We search 13 crystals of space group Cm for an effective hole mass of 0.276 mₑ, allowing 0.020 mₑ. One candidate at a time is calculated with PBEsol in VASP.

Table: band gap for each candidate, taken from earlier calculations.

| candidate | band gap (eV) |
|---|---|
| MgZn4CdTe6 | 1.07 |
| Al5In3P8 | 1.38 |
| Zn8TeSeS6 | 0.86 |
| Al2Ga4As5P | 0.93 |
| LuY3Si6N8O6 | 2.67 |
| Mg5TeSe2S2 | 1.70 |
| Ga2InAsP2 | 0.81 |
| Al4GaAs2P3 | 1.16 |
| GaIn4AsP4 | 0.39 |
| Al4Ga2As5P | 1.04 |
| Sb2As2Te3S3 | 0.43 |
| Zr3Hf3SN6O2 | 1.18 |
| AlGa3In2AsP5 | 0.99 |

For crystals of space group Cm, earlier results link band gap and effective hole mass: where the band gap is larger, the effective hole mass is mostly larger. This trend guides the choice. We start with AlGa3In2AsP5 and obtain 0.222 mₑ. The value falls short of the target. A crystal with a larger band gap is next, MgZn4CdTe6 with 1.07 eV, and it gives 0.258 mₑ. The match is within the tolerance, so the search over crystals is complete.